Calculations with r2SCAN+D3(BJ) in the unnamed code were used to find the share of Se replaced by S that brought the band gap of ThSeO (P4/nmm) to 1.39 eV, within 0.02 eV. The crystal structures had been relaxed with r2SCAN before these calculations. The runs were limited to 0, 25, 50, 75 and 100 %. No other settings were possible.

The first run, at 100 %, gave 1.53 eV.
The result of the first run, made at an end of the range of settings, was too high. That left only the settings on one side. 75 % was tried next and gave 1.46 eV.
The last two results, joined by a straight line, put the target near 50 %. The next run was at 50 %, the closest available, and gave 1.39 eV.
The result lay within the tolerance, so the search stopped there.

Each run described above is listed here in the order it was done.

<table>
<tr><th>share replaced (%)</th><th>band gap (eV)</th></tr>
<tr><td>100</td><td>1.53</td></tr>
<tr><td>75</td><td>1.46</td></tr>
<tr><td>50</td><td>1.39</td></tr>
</table>